Out of 11 crystals of two elements, we look for one with a volume per atom of 18.0 Å³, within 0.2 Å³, and compute the volume per atom one candidate at a time with EAM in LAMMPS.

Here is the mean atomic mass for all the candidates, known before we begin:

| candidate | structure | mean atomic mass (u) |
|---|---|---|
| Pd2Pt3 | C2/m | 159.6 |
| WMo | Imma | 139.9 |
| Zr2Ag | Cmmm | 96.8 |
| CoPt | WC type | 127.0 |
| Al4Cu15 | P4/mmm | 55.8 |
| TiTa6 | R-3 | 161.9 |
| CoMo15 | Pm-3m | 93.6 |
| CoAg3 | Pmm2 | 95.6 |
| TiMo6 | C2/m | 89.1 |
| Al2Cu | P-3m1 | 39.2 |
| Fe4Ni | I4/mmm | 56.4 |

We lean on a trend from earlier results. In crystals of two elements, the ones with a higher mean atomic mass mostly show a larger volume per atom, and that tells us where to look. We start with Al4Cu15, and its volume per atom comes out at 12.4 Å³. Since we're below the target, we try WMo, with its higher mean atomic mass of 139.9 u. It gives 15.9 Å³. Too low. We move to a higher mean atomic mass and take TiTa6, whose mean atomic mass is 161.9 u. It gives 18.0 Å³. Here we find it: this is the crystal we are after.